## The minimum direct gap of crystals that contain lead and the search for a wanted value

Which of 13 crystals that contain lead has a minimum direct gap of 3.11 eV, within 0.10 eV? To answer this, RPBE calculations are run in Quantum ESPRESSO on one candidate after another. Before these calculations, the structures were relaxed with a different method, PBE. The following table gives the mean atomic mass of each candidate, which is known beforehand.

```
candidate                  mean atomic mass (u)
SnPbTe2 (R-3m)                           145.28
PbTiO3 (cubic perovskite)                 60.61
GePb3S4 (P4/mmm)                         102.81
BaTi2PbO6 (P4/mmm)                        53.63
TaPb2BiO6 (Fm-3m)                         90.03
PbClF (P4/nmm)                            87.22
Ba2Hf3PbO9 (P4/mmm)                       77.42
Ta2Pb2O7 (Fd-3m)                          80.75
Sc2HfPbO6 (Pmn2_1)                        57.16
Sc2ZrPbO6 (Pmn2_1)                        48.43
BaSrHfPbO6 (F-43m)                        70.66
ZrTi2Pb3O9 (Pm)                           63.50
GePb3Se4 (P4/mmm)                        126.26
```

Among crystals that contain lead, earlier results show that those with a higher mean atomic mass mostly have a smaller minimum direct gap. This trend guided the choice of candidates.

As a starting point, Ta2Pb2O7 is calculated, giving a minimum direct gap of 1.72 eV. Since the result lies below the target, the next candidate should have a lower mean atomic mass. This is Sc2ZrPbO6, with 48.43 u, and its calculation gives 3.13 eV. This crystal is therefore the one that was sought, found after two runs.